### Minimum direct gap across crystals of space group P-3m1 that contain carbon: searching for a target value

The question is which of 11 crystals of space group P-3m1 that contain carbon has a minimum direct gap of 1.22 eV, within 0.10 eV. The minimum direct gap is calculated with PBE in VASP, one candidate at a time.

Previous calculations have already provided the mean nearest-neighbour distance of all candidates, as shown here:

| candidate | mean nearest-neighbour distance (Å) |
|---|---|
| Cs2PdC2 | 2.260 |
| Lu3C2I | 2.549 |
| Rb2PtC2 | 2.189 |
| Rb2PdC2 | 2.191 |
| Y3C2I | 2.614 |
| Na2PtC2 | 1.982 |
| SiCO4 | 1.464 |
| MgAl2C2 | 2.111 |
| Sc3C2I | 2.439 |
| MgB2C2 | 1.791 |
| Cs2PtC2 | 2.257 |

What helps in picking candidates is that, for crystals of space group P-3m1 that contain carbon, earlier results mostly pair a larger mean nearest-neighbour distance with a smaller minimum direct gap.

First up is Sc3C2I, with a minimum direct gap of 0.64 eV.

Too low. A smaller mean nearest-neighbour distance should help, so Cs2PtC2 is next, with a mean nearest-neighbour distance of 2.257 Å, and it gives 1.26 eV.

So this crystal is the one, found after two runs.